Pressure as a means of setting the lattice parameter c of WSnO5 (Cc)

This study seeks the pressure that brings the lattice parameter c of WSnO5 (Cc) to 5.42 Å, within 0.01 Å, by means of PBEsol calculations with VASP. Runs could be performed exclusively at 0, 2, 4 and 6 GPa, and no intermediate settings were considered.

The first run, at 0 GPa, gives 5.50 Å. The current value is too high. As pressure usually shortens the lattice parameters, the appropriate next setting is 4 GPa, for which the calculation returned 5.45 Å. A linear estimate from the last two runs gives about 6.4 GPa. The nearest setting that can be used is 6 GPa, yielding 5.42 Å. The value thus meets the target of 5.42 Å within the stated tolerance, and the search ends here after three runs.